Which of 11 crystals that contain sodium has a density of 1.784 g/cm³? A deviation of up to 0.100 g/cm³ is accepted. The density is computed with PBE in VASP, for one crystal after another.

The table below gives the known mean atomic mass of each candidate.

| candidate | structure | mean atomic mass (u) |
|---|---|---|
| Na4NCl | P-6m2 | 23.57 |
| NaBSe2 | Amm2 | 47.94 |
| Ba3Na2Sr3 | R3m | 90.10 |
| NaBiTe2 | P3m1 | 121.79 |
| NaBiS2 | P4/mmm | 74.02 |
| Na4SiGeO6 | Cm | 24.06 |
| Na3LiBr3Cl | R3m | 43.88 |
| NaScPBr | R3m | 44.71 |
| NaLiTaO2 | P3m1 | 48.58 |
| KNaPbP2 | P-4m2 | 66.25 |
| NaZnAs | P4/nmm | 54.43 |

Earlier results for crystals that contain sodium show that those with a higher mean atomic mass mostly have a higher density. This guides the choice of candidates.

The first calculation is for Na4SiGeO6. The density is 2.881 g/cm³. The value exceeds the target. A crystal with a lower mean atomic mass is chosen next: Na4NCl, at 23.57 u. It gives 1.799 g/cm³. The target of 1.784 g/cm³ is met by this crystal. The search stops after two runs.